Which of 11 crystals that contain barium has a band gap of 2.4 eV, within 0.1 eV? The band gap is calculated with LDA in GPAW, one candidate at a time.

Here are the volumes per atom of all candidates, taken from earlier calculations.

```
candidate,structure,volume per atom (Å³)
BaCdSbF,P4/nmm,24.0
Ba2TaBiO6,Fm-3m,15.3
BaLiBi,P-6m2,31.4
BaMoO4,I4_1/a,15.7
BaZn2P2,P-3m1,20.8
BaAuAs,P-6m2,26.1
BaCu2S2,I4/mmm,17.9
BaCaSn2O6,P4/mmm,13.0
Ba2Hg,I4/mmm,40.7
CsBa2PI2,P-6m2,40.7
BaScGeH,P-6m2,21.2
```

For crystals that contain barium, earlier results suggest that volume per atom and band gap move in opposite directions: a larger volume per atom usually means a smaller band gap. This is how the candidates are chosen. The first candidate is BaCu2S2, with a band gap of 0.2 eV. Since the value lies below the target, we take Ba2TaBiO6, whose volume per atom is smaller at 15.3 Å³. Its result is 2.4 eV. The calculation for Ba2TaBiO6 gives 2.4 eV, which meets the target. This took two runs.